The aim is to locate the biaxial strain in the (001) plane for which HfSnPb2O6 (P4mm) has a strain normal to the plane of 0.455 %, accurate to 0.080 %, and UPET calculations at the PET-OMAD-S level serve this purpose. It should be kept in mind that the available settings are limited to -1, -0.5, +0.5 and +1 %.

Starting at -1 %, one obtains 0.894 %.

The result so far was too high, and since a crystal that is stretched in a plane usually gets thinner across it, the next run used +0.5 %, which gave -0.378 %.

On a linear estimate the target lies at about -0.48 %, and at -0.5 %, the nearest setting available, one obtains 0.420 %.

Since this meets the target of 0.455 % within the tolerance, the search ended here, having required three runs in all.

The following table gathers all of the runs just described, kept in their original sequence.

```
strain (%)  normal strain (%)
-1                      0.894
0.5                    -0.378
-0.5                    0.420
```